The strain normal to the plane of Ca2SiO4 (Pnma) should come to -2.15 %, within 0.20 %. The question is which biaxial strain in the (100) plane achieves this. Runs with PBEsol in VASP are used to find out. The search is limited to -2, -1, +1 and +2 %. Runs cannot be made at any other setting.

First run: at -1 %, the value is 1.08 %. So far the result is too high. Since a crystal that is stretched in a plane usually gets thinner across it, the search moves to +1 %. That run gives -1.04 %.

The last two runs suggest, on a straight line, a setting of about +2.0 %. The nearest available one is +2 %. At +2 %, the value is -2.05 %. That is close enough to -2.15 %. No further runs are needed.

The following table gathers every run from the text. Each appears in the order it was made.

```
strain (%)  normal strain (%)
-1                       1.08
1                       -1.04
2                       -2.05
```